A target minimum direct gap of 2.273 eV for ScNbO4 (Cmmm), within 0.005 eV, is approached by varying the strain along [100] under uniaxial stress, with each run computed using WC in FLEUR MaX-R8.1. The crystal structures were not relaxed in these calculations but taken from a prior relaxation with PBEsol. The accessible settings were limited to -1.6, -0.8, 0, +0.8 and +1.6 %, and no intermediate values were considered.

At 0 %, a value of 2.247 eV is obtained. The result is too low. Since a single run does not indicate which direction to take, a further calculation at +0.8 % is made, yielding 2.222 eV. From a straight line through the two most recent results, the target is expected at about -0.83 %. At -0.8 %, the nearest available setting, 2.273 eV is obtained. The target of 2.273 eV is thus met within the tolerance, and no further runs were required.